A target longitudinal speed of sound among crystals with the zinc-blende structure

The candidates are 14 crystals with the zinc-blende structure. The goal is a longitudinal speed of sound of 2.7 km/s, within 0.2 km/s. Each candidate is calculated separately with PBE+D3(BJ) in CP2K.

The mean atomic mass of every candidate is already known and is listed below.

| candidate | mean atomic mass (u) |
|---|---|
| AlAs | 50.95 |
| CdSe | 95.69 |
| InN | 64.41 |
| AlN | 20.49 |
| GaP | 50.35 |
| InP | 72.90 |
| InBi | 161.90 |
| GaAs | 72.32 |
| AlP | 28.98 |
| AgS | 69.97 |
| BAs | 42.87 |
| InAs | 94.87 |
| CdTe | 120.00 |
| ZnO | 40.69 |

Among crystals with the zinc-blende structure, a higher mean atomic mass mostly goes with a lower longitudinal speed of sound. The search uses this to choose the next candidate.

1. The search begins with GaAs, which gives a longitudinal speed of sound of 4.8 km/s.
2. The value is too high. CdTe is calculated next, because its mean atomic mass of 120.00 u is higher. The result is 3.2 km/s.
3. Since the value is too high, the next crystal needs a higher mean atomic mass. InBi has a mean atomic mass of 161.90 u. Its calculated value is 2.8 km/s.

The target of 2.7 km/s is met by this crystal. The search stops after three runs.